The task is to find, among 14 crystals of space group R-3m, one whose volume per atom equals 33.84 Å³ to within 0.90 Å³. Candidates are calculated one after another with PBE+D4, using VASP 6.6.1. Each candidate's mean atomic mass is known from the outset and appears in the table below.

| candidate | mean atomic mass (u) |
|---|---|
| S | 32.1 |
| MgI2 | 92.7 |
| NaInO2 | 42.5 |
| CuCl2 | 44.8 |
| Bi2Te3 | 160.2 |
| Sb2Se3 | 96.1 |
| NaHF2 | 15.5 |
| In2Se3 | 93.3 |
| Sb2Te3 | 125.3 |
| Bi2Te2Se | 150.4 |
| Sb | 121.8 |
| AgHF2 | 36.7 |
| Sb2TeSe2 | 105.8 |
| LiAlO2 | 16.5 |

Earlier results for crystals of space group R-3m show that those with a higher mean atomic mass mostly also have a larger volume per atom, and this guides the choice among the candidates.

The search starts with NaInO2, which gives 12.63 Å³. With the value below the target, Bi2Te2Se is chosen for its higher mean atomic mass of 150.4 u. Its result is 31.67 Å³. Since the value is too low, the next candidate should have a higher mean atomic mass. Bi2Te3, with 160.2 u, gives 33.60 Å³. This is the crystal the search was meant to find, and it took three runs to reach it.